### TiNbSi4 (F222): solving for the share of Si replaced by Zn that yields a given density of states near the Fermi level

The question here is at which share of Si replaced by Zn the density of states near the Fermi level of TiNbSi4 (F222) reaches 0.285 states/eV per atom, within 0.001 states/eV per atom. We answer it with PBEsol calculations in VASP. The set of settings that can be run is fixed to 0, 4.17, 6.25 and 25 %.

To begin, we calculate at 4.17 %. The result is 0.283 states/eV per atom. This is too low. To find out which way the value moves, we make a second run at 0 % and get 0.278 states/eV per atom.

Drawing a straight line through the last two points puts the target near 5.8 %. We run at 6.25 %, the closest setting we can use, and get 0.285 states/eV per atom. The result falls within the tolerance, which completes the search.